# Searching among crystals that contain tellurium for a wanted formation energy

Among 10 crystals that contain tellurium, one with a formation energy of -0.15 eV/atom is wanted. Results within 0.03 eV/atom count as a match. The formation energy comes from LDA calculations in VASP, done for one candidate after another.

Each candidate has a known mean atomic mass. These values are given below.

| candidate | structure | mean atomic mass (u) |
|---|---|---|
| MgCd2HgTe4 | Pm | 120.0 |
| ScBiSb2Te6 | Pm | 126.3 |
| Hg6TeSe5 | R3 | 143.8 |
| ZrTiTe4 | P-3m1 | 108.2 |
| CdHg3Te4 | Pm-3m | 153.1 |
| Mg5Te3Se2 | R-3m | 66.2 |
| Mg6Te3SeS2 | Cm | 56.0 |
| In3AgAs2Te2 | P-4m2 | 107.2 |
| Ca2Sn2Te3Se3 | Cm | 93.7 |
| Sb4Te3S3 | Immm | 96.6 |

Earlier results for crystals that contain tellurium show a trend. Those with a higher mean atomic mass mostly have a higher formation energy. We use this to guide the choice. The first crystal to be calculated is MgCd2HgTe4. It gives -0.42 eV/atom. This is too low. The next choice is Hg6TeSe5, which has a higher mean atomic mass of 143.8 u. Its result is -0.17 eV/atom. This crystal meets the target. No further candidates need to be checked.